### Tuning the density of Zn3CdO4 (Cm) by varying the pressure

For Zn3CdO4 (Cm), a density of 5.92 g/cm³ is wanted, with a tolerance of 0.03 g/cm³. The pressure is changed from run to run, and the density is calculated each time with PBE in VASP. Calculations can be run only at the following settings: 0, 4, 8 and 12 GPa.

At 0 GPa, the first run gives 5.73 g/cm³. A value that is too low has been obtained. As pressure raises the density, the next run is made at 8 GPa. This run yields 6.10 g/cm³. A linear estimate from the last two runs puts the target at about 4.1 GPa. Since the nearest setting that can be used is 4 GPa, the next run is made there. It gives 5.92 g/cm³. This is within the tolerance, so the search is complete.